Search over pressure for a target lattice parameter b of Ta3VO10 (Pm)

For Ta3VO10 (Pm), the pressure is varied until the lattice parameter b is within 0.003 Å of 3.766 Å. All runs use PBEsol in the unnamed code. Calculations are available only at 0, 2.5, 5 and 10 GPa.

A first calculation at 0 GPa gives 3.783 Å. Value so far: too high. Physically, pressure usually shortens the lattice parameters. The search therefore moves to 5 GPa, with the result 3.752 Å. A linear estimate based on the last two runs gives 2.7 GPa. The closest available setting is 2.5 GPa. It yields 3.767 Å. That lies within the tolerance, so no further runs are made.